We want the biaxial strain in the (100) plane at which ZrPtSe4 (P2/c) has a strain normal to the plane of 0.5 %, to within 0.1 %. To find it we run PET-MAD-S 1.6+D3(BJ) in UPET at several settings. Only -1, -0.5, +0.5 and +1 % are available as settings for a run.

We start at -1 % and get 1.0 %. The value so far is too high. Since a crystal that is stretched in a plane usually gets thinner across it, the next setting to try is +0.5 %, which gives -0.6 %. The linear estimate from the two latest results is about -0.53 %. At -0.5 %, the nearest available setting, the result is 0.5 %. That meets the target of 0.5 % within the tolerance, so no further runs are needed.